Selecting a crystal from crystals that contain arsenic by its volume per atom

The question is which of 8 crystals that contain arsenic has a volume per atom within 0.400 Å³ of 15.344 Å³. Calculations with PBE in GPAW 26.7.0 are made for one candidate after another. The table below gives the known mean atomic mass for every candidate.

| candidate | structure | mean atomic mass (u) |
|---|---|---|
| BaNbAsO6 | P312 | 45 |
| Ga3AlAs4 | Cm | 67 |
| Ga3InAs4 | P-43m | 78 |
| KAsF6 | R-3 | 29 |
| SrAg2As2 | I4/mmm | 91 |
| Sn4Sb3As | Pm-3m | 114 |
| Al3Ga3SbAs5 | P3m1 | 66 |
| Al2BAs2P | I-4m2 | 41 |

The choice of candidates rests on earlier results for crystals that contain arsenic. In these, the volume per atom is mostly larger where the mean atomic mass is higher. The first candidate is Al2BAs2P. Its volume per atom comes out as 19.365 Å³. Since the result lies above the target, a crystal with a lower mean atomic mass is taken next: KAsF6, at 29 u, which gives 15.504 Å³. The target was 15.344 Å³, and this result lies within the tolerance. This crystal is therefore the one that was sought.